Among crystals with the wurtzite structure, one crystal with the wanted volume per atom

Calculations with PBE in the unnamed plane-wave code are made for one candidate after another, to find which of 9 crystals with the wurtzite structure has a volume per atom of 25.9 Å³ within 0.6 Å³. For all candidates the mean atomic mass is known in advance, as listed here.

```
candidate  mean atomic mass (u)
AsF                       46.96
BaRu                     119.20
CuF                       41.27
MgTe                      75.95
MgS                       28.18
MnO                       35.47
InF                       66.91
ZrC                       51.62
MgSe                      51.64
```

Previous calculations on crystals with the wurtzite structure show a tendency for the volume per atom to be larger when the mean atomic mass is higher, and this informs the selection.

1. The search begins with CuF. Its volume per atom is calculated as 12.1 Å³.
2. This is too low, so a crystal with a higher mean atomic mass is taken next: MgTe, whose mean atomic mass is 75.95 u. It gives 34.5 Å³.
3. A linear estimate places the target at a mean atomic mass of about 62.64 u. Among the remaining candidates, InF is nearest with 66.91 u, and its result is 25.6 Å³.

This crystal fulfils the requirement. No further candidates are examined.